The goal is to find the biaxial strain in the (110) plane that brings the density of states near the Fermi level of ScHfFe4 (F-43m) to 0.75 states/eV per atom, with a tolerance of 0.01 states/eV per atom. Each run is a PBEsol calculation in VASP 6.6.1. Keep in mind that runs exist for -3, -1.5, 0, +1.5 and +3 % only.

At 0 %, the first calculation gives 0.80 states/eV per atom. That is too high. One run does not show which way to go, so the second run is at −3 %. It gives 0.91 states/eV per atom. Drawing a straight line through the last two results, we expect the target at about +1.4 %. We run at the closest available setting, +1.5 %, and get 0.77 states/eV per atom. The result moved the right way without reaching the target. A run further on, at +3 %, gives 0.75 states/eV per atom. That is close enough to the target of 0.75 states/eV per atom, and we stop after four runs.